At which pressure does YTaO4 (P-4m2) have a lattice parameter c of 5.2784 Å, within 0.0070 Å? Calculations with PBEsol in GPAW provide the answer. It is worth keeping in mind that the runs are limited to a fixed set of settings, namely 0, 3, 6 and 12 GPa.

We start at 0 GPa and obtain 5.3204 Å.

As pressure usually shortens the lattice parameters, and the present value is too high, the search moves towards 3 GPa. With this setting we obtain 5.2800 Å.

This agrees with the target within the tolerance, which concludes the search.